This search asks which biaxial strain in the (100) plane gives Sr2TiO4 (I4/mmm) a mean nearest-neighbour distance of 2.128 Å, to within 0.002 Å. Each step is an r2SCAN calculation in the unnamed code. Each candidate setting must come from this list: -1.5, -0.75, 0, +0.75 and +1.5 %.

The search opens at 0 % with a result of 2.109 Å. So far the result is too low, and physics points the way: stretching a crystal usually moves its atoms apart. The search therefore tries +0.75 % and obtains 2.118 Å. Fitting a straight line to the last two runs, we expect the target at about +1.58 %. The run at +1.5 %, the nearest setting, returns 2.128 Å. That is within the tolerance, so the search stops here.